## Identifying a crystal with a target density among crystals that contain hafnium

The task was to identify which of 13 crystals that contain hafnium has a density of 11.799 g/cm³ within 0.300 g/cm³. The density was computed successively for individual candidates with PBE in VASP.

For all candidates, the mean atomic mass is known in advance, as listed below.

| candidate | structure | mean atomic mass (u) |
|---|---|---|
| Zr3HfSi8 | C222 | 56.40 |
| Hf2VN3 | I4/mmm | 74.99 |
| ZrHf2BC2 | P3m1 | 80.51 |
| Hf2TaNbC4 | P4mm | 84.86 |
| HfSi2GeO8 | P3m1 | 36.27 |
| Sr2HfTiO6 | C2/m | 49.76 |
| HfTi2NbSi4 | Pmmm | 59.93 |
| HfTi3N4 | P4/mmm | 47.26 |
| HfV2MoO8 | Cmmm | 42.03 |
| ZrHf2C3 | I4/mmm | 80.71 |
| CsHf2AlS5O | Amm2 | 69.32 |
| ZrHfNb3N5 | Imm2 | 61.85 |
| HfTiB2 | R-3m | 61.99 |

Among crystals that contain hafnium, a higher mean atomic mass has mostly been found together with a higher density in earlier results, and the selection of candidates was guided accordingly.

We began with HfTiB2, for which the density is 7.996 g/cm³. The value lies below the target. The next candidate, ZrHf2C3, has a higher mean atomic mass of 80.71 u and gives 10.540 g/cm³. Since the result is too low, Hf2TaNbC4, whose mean atomic mass is higher at 84.86 u, was calculated next, giving 11.894 g/cm³. As this value matches the target within the tolerance, the search ends with this crystal, after three runs in total.